# Selection by band gap within a set of crystals of space group C2/c

Among 10 crystals of space group C2/c, the crystal with a band gap of 1.514 eV, within 0.060 eV, was searched for by calculating candidates individually with PBE in FLEUR. The crystal structures used in these calculations had previously been relaxed with PBEsol. The following table gives the known mean atomic mass of each candidate.

```
candidate  mean atomic mass (u)
Au2GeO2                   99.71
Y2InN3                    55.78
Co2Os                    102.70
AlIn2N3                   49.77
PdSb2                    116.65
Zr2CN                     52.12
Sc2Te3                    94.54
Sc2AlN3                   26.49
NiP2                      40.21
AlGa2N3                   34.74
```

Among crystals of space group C2/c, earlier results show that a higher mean atomic mass generally goes with a smaller band gap. This trend guided the choice of candidates.

We began with PdSb2, for which the band gap was calculated to be 0.000 eV. The result lies below the target. The next candidate, AlGa2N3, has a lower mean atomic mass (34.74 u) and gave 1.536 eV. This crystal thus satisfies the target of 1.514 eV and concludes the search.